We look for the biaxial strain in the (001) plane at which FeCoNiPt (Pmmm) has a density of 13.119 g/cm³, within 0.008 g/cm³. All runs use EAM in LAMMPS. Calculations can be run at -1, 0, +1 and +2 % and at no other settings.

At 0 %, the first run gives 13.046 g/cm³. So far the result is too low, and stretching a crystal usually lowers its density. The search therefore moves to -1 %, giving 13.116 g/cm³. The target, 13.119 g/cm³, is met within tolerance. Search complete.